For GeSnSe2 (Pmn2_1), the aim is to locate the share of Se replaced by Te at which the lattice parameter a equals 4.03 Å within 0.01 Å. The runs below were done with rev-vdW-DF2 in VASP. For this question the available runs cover 0, 25, 50, 75 and 100 % only.

The opening run is made at 100 % and comes out at 4.32 Å. Too high at the extreme setting, so the next run moves inward. At 75 % the result is 4.23 Å.

Taking a straight line through the previous two runs, the target falls at about 19 %, and the closest setting that can be used, 25 %, produces 4.11 Å. That moved toward the target without reaching it. Going further, to 0 %, gives 4.03 Å. This meets the target of 4.03 Å within the tolerance, and the search is complete.